To find out which biaxial strain in the (0001) plane gives HfTa4C5 (R-3m) a mean nearest-neighbour distance of 2.2278 Å, within 0.0008 Å, we carry out a series of PET-OMAD-S calculations in UPET. Calculations are available only at the following settings: -1, -0.5, 0, +0.5 and +1 %.

We begin at 0 % and obtain 2.2263 Å. The value so far is too low. Since stretching a crystal usually moves its atoms apart, the next setting to try is +1 %, which gives 2.2345 Å. Since the results at 0 % and +1 % bracket the target, the next run is at +0.5 %, in between, and it yields 2.2303 Å. No available setting reaches the target of 2.2278 Å within the tolerance. The neighbouring settings 0 % and +0.5 % give results on either side of the target, but both fall outside it. The closest is 0 %, with 2.2263 Å. A straight line between the two results would reach the target at about +0.19 %.